### Finding the pressure that gives MgZn2O3 (P3m1) a chosen minimum optical phonon frequency

In this part I wanted to find out at which pressure the minimum optical phonon frequency of MgZn2O3 (P3m1) reaches 65 cm⁻¹, within 1 cm⁻¹. To answer this I ran calculations with PBEsol in VASP 6.6.1. My calculations are limited to the settings 0, 4, 8, 12 and 16 GPa.

At 0 GPa, where I began, the value came out as 83 cm⁻¹.

The starting setting was already at the limit of the range, and the value was too high, so only one direction was left to search. The run with 8 GPa gave 73 cm⁻¹.

From a linear estimate based on the last two runs, the target should be at about 14.4 GPa. I ran the closest available setting, 16 GPa, and got 58 cm⁻¹.

I drew a straight line through my last two results, which crosses the target near 12.3 GPa. The nearest setting available was 12 GPa, giving 65 cm⁻¹.

That is close enough to the target of 65 cm⁻¹, and the search ended after four runs.